# Locating a prescribed band gap among films that contain aluminium

Which of 13 films that contain aluminium has a band gap of 1.33 eV, to within 0.08 eV? To answer this, candidates are calculated one after another with PBEsol, using VASP 6.6.1. Earlier calculations provide the mean nearest-neighbour distance for every candidate, as set out in the following table.

```
candidate         crystal structure                     film  mean nearest-neighbour distance (Å)
Al2AsN(010)                      Cm                    7.1 Å                                 1.99
Ti2AlCo2Ir(010)                Amm2                    3.8 Å                                 2.37
ScAl5O9(0001)                     –  13 Å, Sc at the surface                                 1.85
AlGaInAs3(010)                 Imm2                   10.3 Å                                 2.48
AlIn2As2P(010)                 Imm2                    6.2 Å                                 2.52
TiNbAl2Ru(110)                 I4mm                    6.5 Å                                 2.58
Al2AsP(11-20)                   R3m                   11.8 Å                                 2.37
AlB2N3(100)                   I-4m2                    6.8 Å                                 1.59
AlGa2N3(010)                   Imm2                   14.2 Å                                 1.89
AlGa3AsP3(11-20)                R3m                    7.8 Å                                 2.35
Al4RuMo(010)                   Cmmm                   16.9 Å                                 2.58
Al2SbP(11-20)                   R3m                    8.2 Å                                 2.43
Al2InAs3(100)                 I-4m2                    6.2 Å                                 2.49
```

Within films that contain aluminium, earlier results suggest that the band gap is mostly smaller where the mean nearest-neighbour distance is larger. The candidates are chosen with this in mind.

The first candidate is AlIn2As2P(010), whose band gap comes out as 0.45 eV.

The result lies below the target. Accordingly, Al2AsN(010) was selected, whose mean nearest-neighbour distance of 1.99 Å is smaller. Its calculation yielded 0.54 eV.

Because the result is too low, a candidate with a smaller mean nearest-neighbour distance followed, namely AlB2N3(100) with 1.59 Å. The calculated value is 1.37 eV.

The result matches the target of 1.33 eV, so this is the crystal that was looked for.